How the biaxial strain in the (001) plane was adjusted to set the volume per atom of C (diamond)

We searched for the biaxial strain in the (001) plane at which C (diamond) had a volume per atom of 5.475 Å³, allowing a deviation of 0.020 Å³. All runs used Tersoff in LAMMPS 22 Jul 2025. We restricted ourselves to -2, -1, 0, +1 and +2 %, because no calculations could be carried out at any other setting.

The first run, at −1 %, gave 5.567 Å³. We were too high at this stage. Since stretching a crystal usually gives it more volume, we moved to −2 %, on the side that should correct this. That run gave 5.469 Å³. Since this was close enough to the target of 5.475 Å³, no further runs were needed.